My question here is simple: what biaxial strain in the (111) plane brings the mean nearest-neighbour distance of ErSb (rock salt) to 3.0637 Å, give or take 0.0020 Å? To find out, I ran SevenNet-l3i5 calculations in SevenNet 0.13.0. I could only run the calculations at -2, -1, 0, +1 and +2 %, so the answer has to come from those settings.

At 0 %, the result is 3.0783 Å. So far the value was too high. It is well established that stretching a crystal usually moves its atoms apart, so the next setting to try was -1 %, and it gave 3.0708 Å. Fitting a straight line to the last two runs points to about -1.9 %. The nearest setting, -2 %, gives 3.0636 Å. This is within the tolerance, so the search is over.